### Search over biaxial strain in the (001) plane for a chosen density of ScTaMo2 (P2/m)

Calculations with PBE in VASP were used to find at which biaxial strain in the (001) plane the density of ScTaMo2 (P2/m) came to 9.915 g/cm³, within 0.020 g/cm³. Only the settings -2, -1, 0, +1 and +2 % were open to calculation.

The first run, at +2 %, gave 9.736 g/cm³. +1 % was tried next and gave 9.825 g/cm³. It had been chosen because the value was too low and because stretching a crystal usually lowers its density. The straight line through the two most recent results crossed the target near 0.0 %. At 0 %, the nearest available setting, the result was 9.914 g/cm³. With this value inside the tolerance, the search was complete after three runs.